Among 11 crystals of space group P3m1, the crystal with an elastic constant C11 of 83.29 GPa, within 3.00 GPa, was searched for by calculating candidates individually with PBEsol in VASP.

The mean nearest-neighbour distance of each candidate, as obtained in earlier calculations, appears in the table below.

| candidate | mean nearest-neighbour distance (Å) |
|---|---|
| Cd3HgTe2S2 | 2.61 |
| ScAlAs2 | 2.50 |
| Zn2BeS3 | 2.21 |
| Cd3TeS2 | 2.57 |
| BeCd5Te4Se2 | 2.64 |
| LuScO3 | 2.14 |
| Cd6TeSe3S2 | 2.60 |
| Mg2HgAs2 | 2.72 |
| Si7Sn | 2.38 |
| Al2Ga4Sb3As3 | 2.52 |
| LaYSe3 | 2.89 |

Among crystals of space group P3m1, earlier results show that a larger mean nearest-neighbour distance generally goes with a lower elastic constant C11. This trend guided the choice of candidates.

1. Mg2HgAs2 was calculated first, with an elastic constant C11 of 90.76 GPa.
2. The result lies above the target. The next candidate, LaYSe3, has a larger mean nearest-neighbour distance (2.89 Å) and gave 82.99 GPa.

As the value lies within the tolerance, this is the crystal sought, found after two runs.